Matching a set formation energy: survey of crystals of space group Pmmm

Which of 14 crystals of space group Pmmm has a formation energy of -1.1393 eV/atom, within 0.0500 eV/atom? Candidates are calculated one by one, using PBEsol in GPAW. The following table gives the known mean atomic mass for every candidate.

```
candidate   mean atomic mass (u)
HfTi5Si6                    48.9
ZrNbSiGe                    71.2
ScZrVMn                     60.5
TaNbMo2Si4                  72.3
BaCaZrHfO6                  54.3
AlRhRu                      77.0
Pd3Pt3Si2                  120.1
CaZn2SbN                    61.3
RbLaSi4                     56.1
VPd2Pt2Ge                  121.1
CdSiH3F3                    25.1
Fe2PdPt                    103.3
Mn2NClF2                    32.9
Fe2Ni5Pd                    63.9
```

Among crystals of space group Pmmm, a higher mean atomic mass has generally gone with a higher formation energy in earlier results, and the search is steered accordingly.

1. We began with ZrNbSiGe, which gives -0.4773 eV/atom.
2. The value exceeds the target. We therefore moved to HfTi5Si6, whose mean atomic mass is lower at 48.9 u, and obtained -0.5858 eV/atom.
3. Being too high, this points towards a lower mean atomic mass. The candidate Mn2NClF2, with a mean atomic mass of 32.9 u, gives -1.1635 eV/atom.

The result lies within tolerance of the target of -1.1393 eV/atom, so the search closes with this crystal.